Finding a crystal with a wanted maximum zone-centre phonon frequency without LO shift among crystals that contain gallium

Using the unnamed code with PBEsol, the maximum zone-centre phonon frequency without LO shift is calculated for one candidate at a time, to find which of 11 crystals that contain gallium has a value of 197 cm⁻¹, within 10 cm⁻¹.

The table below lists the known mean atomic mass for each of the candidates.

| candidate | structure | mean atomic mass (u) |
|---|---|---|
| Al3GaInP5 | R3m | 42.0 |
| Al2Ga3P5 | Imm2 | 41.8 |
| CaLiGa | P-6m2 | 38.9 |
| GaAgTe2 | I-42d | 108.2 |
| Ga6SbP5 | P3m1 | 57.9 |
| Al5Ga3As4N4 | Cm | 43.7 |
| AlGa2InO6 | P-3m1 | 37.7 |
| Al2GaInSb4 | P-4m2 | 90.7 |
| Sc2AlGaO6 | P-6m2 | 28.3 |
| GaP | R-3m | 50.3 |
| GaCuSiSe4 | I-4 | 68.2 |

Earlier results for crystals that contain gallium show that those with a higher mean atomic mass mostly have a lower value of the maximum zone-centre phonon frequency without LO shift. This was used to guide the choice of candidates.

1. GaP is calculated first, with a result of 459 cm⁻¹.
2. Since the result is above the target, a crystal with a higher mean atomic mass is chosen next. This is Al2GaInSb4, whose mean atomic mass is 90.7 u, and it gives 323 cm⁻¹.
3. The result lies above the target, so GaAgTe2 is tried next, as its mean atomic mass is higher (108.2 u). It gives 200 cm⁻¹.

This matches the target of 197 cm⁻¹ within the tolerance, so the search among the crystals ends here.